## Finding a crystal with a target Young's modulus among crystals that contain aluminium

Among 9 crystals that contain aluminium, we look for a Young's modulus of 230 GPa within 6 GPa, calculating one candidate after another with PBEsol in the unnamed plane-wave code.

Known values of the formation energy, from earlier calculations, are as follows:

| candidate | structure | formation energy (eV/atom) |
|---|---|---|
| AlPd7 | Fm-3m | -0.328 |
| Al2GaInSb4 | P-4m2 | -0.098 |
| Al5Co | I4/mcm | -0.271 |
| Hf2Al3Rh | R-3m | -0.675 |
| Al5Mo | R32 | -0.236 |
| AlCu2Ag | P-3m1 | -0.015 |
| ZrAlSiC | P4/mmm | 0.241 |
| TiAlWMo | F-43m | -0.123 |
| Al4SbAsP2 | R3m | -0.374 |

Earlier results for crystals that contain aluminium show that those with a higher formation energy mostly have a lower Young's modulus. This guides the choice of candidates. The first result, for Al2GaInSb4, is 69 GPa. Since the value is below the target, we turn to Hf2Al3Rh, with a lower formation energy of -0.675 eV/atom. It returns 227 GPa. The result is close enough to 230 GPa, and this crystal completes the search.